Question: at which pressure does the density of ZrSi2GeO8 (P3) reach 3.0 g/cm³, within 0.1 g/cm³? Calculations with PBE in GPAW 26.7.0 answer it. Settings are limited to 0, 2, 4 and 8 GPa.

First run at 0 GPa: 2.5 g/cm³. The value so far is too low. Since pressure raises the density, the next run uses 4 GPa, which gives 2.8 g/cm³. A straight line through the last two runs reaches the target at about 6.7 GPa. The nearest available setting, 8 GPa, gives 3.0 g/cm³. This is within tolerance of the target, so the search ends.